Finding the biaxial strain in the (001) plane that gives Be2Cd3Se4S (I-4m2) a target band gap

At what biaxial strain in the (001) plane does Be2Cd3Se4S (I-4m2) reach a band gap of 1.50 eV, to within 0.01 eV? To find out, we run r2SCAN calculations in VASP 6.6.1 at several settings. Only the following settings are available for runs: -3, -1.5, 0, +1.5 and +3 %.

Our first setting is -1.5 %, which gives 1.44 eV. Too low so far. A second run at 0 % will show which direction to take, and it gives 1.50 eV. This is within the tolerance of the target, so the search stops here.